**Mg2ZnO3 (P-3m1): choice of strain along [0001] under uniaxial stress for a target minimum optical phonon frequency**

At what strain along [0001] under uniaxial stress does the minimum optical phonon frequency of Mg2ZnO3 (P-3m1) reach 147 cm⁻¹, within 1 cm⁻¹? Calculations with SevenNet-0 in SevenNet 0.13.0 answer this. The choice of setting is limited to -3, -2, -1 and 0 %.

The first calculation is done at 0 %. It gives 133 cm⁻¹. The search began at the end of the range. That first value was too low. So the remaining settings all lie on one side. Next comes −2 %, which gives 142 cm⁻¹.

By a straight line through the last two results, the target lies at about −3.1 %. −3 % is the nearest setting that can be used. It gives 147 cm⁻¹. The target is met at −3 %, where the value is 147 cm⁻¹.